For TiNiGe (half-Heusler), the strain along [111] under uniaxial stress giving a volume per atom of 14.414 Å³ within 0.009 Å³ is located with HSEsol calculations in VASP. Results can be obtained at 0, +0.8, +1.6 and +2.4 % and at no intermediate or additional settings.

Starting at 0 %, the result is 14.293 Å³. It is known that stretching a crystal usually gives it more volume. With the current value too low, +0.8 % was therefore chosen next, and 14.355 Å³ was obtained. A linear estimate from the last two runs puts the target near +1.56 %. At +1.6 %, the closest setting available, 14.416 Å³ is obtained. With this, 14.414 Å³ is matched within the tolerance after three runs, and the search is closed.